### Finding the thickness of a film with (001) faces at which Ir (fcc) reaches a target surface energy

At which thickness of a film with (001) faces does the surface energy of Ir (fcc) reach 2.707 J/m², within 0.007 J/m²? I answer this with MACE-MPA-0 calculations in MACE. The settings I can compute are limited to 3.8, 7.7, 11.5 and 15.3 Å.

My first run is at 15.3 Å. It gives 2.852 J/m². My first run used the setting at one end of the range, and its result came out too high. That leaves only settings on one side, so I ran 7.7 Å next, which gives 2.834 J/m². That moved toward the target without reaching it. The next run is further on, at 3.8 Å, and gives 2.703 J/m². It matches the target of 2.707 J/m² within the tolerance. Search complete.